### Finding the biaxial strain in the (010) plane at which Nb4As3P (C2) has a desired in-plane stress

This study addressed the biaxial strain in the (010) plane required for an in-plane stress of 2.48 GPa in Nb4As3P (C2), within 0.50 GPa. The in-plane stress was calculated with r2SCAN using VASP. Only the settings -1.6, -0.8, +0.8 and +1.6 % were available for the calculations.

At +1.6 %, the initial run resulted in 5.30 GPa. Because more stretching needs more tensile stress and the last result was too high, the search proceeded to +0.8 %. This run gave 2.71 GPa. The target of 2.48 GPa was thus met within the tolerance, and no further runs were made.